We have 11 crystals of space group Pmm2. We want one with a band gap of 1.6 eV, give or take 0.1 eV. Each candidate is calculated separately with HSE06 in PySCF 2.15.1. Before these calculations, the structures were relaxed. The method used for that step was PBE. We already know the mean atomic mass of each candidate. They are shown in the table below.

| candidate | mean atomic mass (u) |
|---|---|
| Al2In2As3P | 67.42 |
| GaInAsP | 72.61 |
| Al4As3P | 45.46 |
| TaNb3P4 | 72.95 |
| BaPbPI | 125.60 |
| AlIn3SbP3 | 73.27 |
| Al3BAs2P2 | 37.94 |
| BaPbAsI | 136.59 |
| Al3BSb2As2 | 60.64 |
| GaAl3N4 | 25.84 |
| AlInAsP | 61.92 |

Earlier work on crystals of space group Pmm2 gives us a hint. If the mean atomic mass is higher, the band gap is mostly smaller. We follow this hint when choosing.

1. We start with GaAl3N4. The calculation gives 4.4 eV.
2. The result is above what we want. We turn to BaPbPI, which has a higher mean atomic mass of 125.60 u. Its calculation gives 0.5 eV.
3. The target is higher than this. We move to a crystal with a lower mean atomic mass. That is AlIn3SbP3, at 73.27 u. The result is 1.0 eV.
4. The value lies below the target. The next candidate should have a lower mean atomic mass. AlInAsP has 61.92 u, and it gives 1.6 eV.

Here we have found the crystal we were looking for. No more candidates need checking.